This entry searches for the strain along [001] under uniaxial stress at which the density of ZnSnO3 (C2/m) is 5.992 g/cm³, allowing 0.005 g/cm³. PET-OMat-S calculations in UPET supply the values. Runs are possible only at the following settings: 0, +1.5, +3 and +4.5 %.

At 0 % the result is 6.028 g/cm³. The value so far is too high. Since stretching a crystal usually lowers its density, the next run moves to +3 %, which gives 5.950 g/cm³. From the last two runs, a linear estimate gives +1.4 %. The closest setting available is +1.5 %, and it gives 5.990 g/cm³. This lies within the tolerance of the target, so the search ends here.

For reference, here are all of these runs in the order they were carried out.

```
strain (%)  density (g/cm³)
0                     6.028
3                     5.950
1.5                   5.990
```